I am looking for the biaxial strain in the (110) plane at which the volume per atom of AlGa2Sb2N (I-4m2) comes to 22.51 Å³ (within 0.04 Å³), using PBE in VASP. I can only run calculations at the following settings: -2, -1, 0, +1 and +2 %.

My first calculation was at 0 %. The result is 22.94 Å³. The value so far was too high. Since stretching a crystal usually gives it more volume, I moved to -2 %, on the side this points to, and obtained 22.53 Å³. This result lies within the tolerance, and I ended the search at this point.